Here we search for the biaxial strain in its plane that gives NbReWS6 (single layer) a minimum direct gap of 1.235 eV, to within 0.010 eV. The calculations are done with LDA, using PySCF. These calculations did not relax the structures themselves. The structures had already been relaxed with r2SCAN. To answer this, we work with a short list of settings: 0, +1.2, +2.4 and +3.6 %. No other settings can be used for the runs.

As a starting point we choose 0 %, and the calculation gives 1.413 eV.

With +2.4 %, the next run gives 1.236 eV. We chose this setting because the first run, made at one end of the range, gave a value that was too high, which leaves only the settings on one side. Because this is within the tolerance, the search is finished after two runs.